Setting the density of states near the Fermi level of TiBr3 (single layer) through the strain along a shortest lattice vector under uniaxial stress

The aim here is to find the strain along a shortest lattice vector under uniaxial stress that gives TiBr3 (single layer) a density of states near the Fermi level of 0.442 states/eV per atom within 0.005 states/eV per atom. All calculations were done with PBE in GPAW 26.7.0. Before these calculations, I relaxed all structures with PBEsol. Only -1.5, -0.75, 0, +0.75 and +1.5 % can be used as settings.

Starting at 0 %, I obtain 0.463 states/eV per atom. Because the result is too high and a single point gives no direction, the next run was at -1.5 %. It yields 0.420 states/eV per atom.

Drawing a straight line through the two most recent results puts the target at roughly -0.73 %. The nearest setting I can use is -0.75 %. It gives 0.441 states/eV per atom. The value is within the tolerance, so the search was complete after three runs.